Which of these 13 crystals of space group R3m that contain sulfur reaches a maximum zone-centre phonon frequency without LO shift of 536.4 cm⁻¹ within 70.0 cm⁻¹? Running them in turn with PBEsol in the unnamed code.

Table of candidates with their known mean atomic mass:

```
candidate	mean atomic mass (u)
AgCSN	41
Zn3Be2SeS4	42
CuCSN	30
CuGePS	50
ZnHgSeS	94
CuGeAsS	61
Zn3HgSeS3	71
Cd2TeS	96
MgBe3SeS3	28
Zn5Cd2S7	55
ZnBeS2	35
CdS	72
Zn4CdS5	53
```

We pick using a trend seen before in crystals of space group R3m that contain sulfur. Those with a higher mean atomic mass mostly have a lower maximum zone-centre phonon frequency without LO shift. The trend is not assumed beyond crystals of space group R3m that contain sulfur.

Zn5Cd2S7 first. Result: 342.9 cm⁻¹. Under target, so lower mean atomic mass next. Candidate CuGePS, mean atomic mass 50 u. Result: 397.7 cm⁻¹. From the last two results, a straight line points to a mean atomic mass of about 37 u. Ran ZnBeS2 (35 u): 574.4 cm⁻¹. That matches the target of 536.4 cm⁻¹. This is the crystal we looked for.